For Al3CoNi2 (P-3m1), runs with PBEsol in the unnamed plane-wave code search for the share of Ni replaced by Au that brings the lattice parameter a to 4.0783 Å, within 0.0030 Å. Sampling is restricted to 0, 8.33, 16.67 and 25 %, with nothing in between.

A first calculation at 25 % returns 4.0867 Å. With the first run at a limit of the range and its value too high, the remaining choices all lie on one side. The run at 8.33 % yields 4.0550 Å.

By a linear estimate, the target lies at about 20.6 %. Running at the nearest setting, 16.67 %, yields 4.0798 Å. The target of 4.0783 Å is met within the tolerance, and the search is complete after three runs.